For TiTa5Ru6 (P2/m), the biaxial strain in the (010) plane that gives a density of 14.109 g/cm³ within 0.020 g/cm³ is determined with PBE, using VASP 6.6.1. Calculations can be carried out at -3, -2, -1 and 0 % and at no other settings.

At 0 %, a value of 13.693 g/cm³ is obtained in the first run. The value obtained so far is too low. Since stretching a crystal usually lowers its density, −1 % was run next, and 13.829 g/cm³ was obtained.

The last two runs, joined by a straight line, point to about −3.1 %. The nearest setting that can be used is −3 %, where 14.118 g/cm³ is found. With this, 14.109 g/cm³ is reached within the tolerance, and no further setting is tried.